## The in-plane stress of In4BP5 (Cm) as the biaxial strain in the (001) plane is varied

We sought the biaxial strain in the (001) plane at which the in-plane stress of In4BP5 (Cm) reaches −1.7 GPa, within 0.2 GPa. The in-plane stress was calculated with GFN1-xTB in tblite 0.8.0. Only -2, -1, +1 and +2 % are available as settings for the runs.

At −2 %, the result is −2.1 GPa. It is known that more stretching needs more tensile stress. The result so far was too low, so the next setting was −1 %. This gave −1.1 GPa. No setting met the tolerance. The target of −1.7 GPa lies between the results for −2 % and −1 %, which are neighbouring settings, but neither result is close enough. The closest is −2 %, with −2.1 GPa. A straight line between the two results reaches the target at about −1.6 %.